At which thickness of a film with (111) faces does the electron affinity of Ca2OsH6 (Fm-3m) come to 1.18 eV, within 0.01 eV? This is found out here by a series of calculations with PBEsol, carried out in Quantum ESPRESSO. It should be kept in mind that runs are possible at 4.1, 8.3, 12.4 and 16.5 Å and at no other settings.

First, the calculation is run at 16.5 Å, giving 1.24 eV. The first run was made at an end of the range, and the value obtained was too high. Only the settings on one side therefore remain, so 8.3 Å is tried next. It gives 1.18 eV. The required accuracy has been reached, and the search is finished with two runs.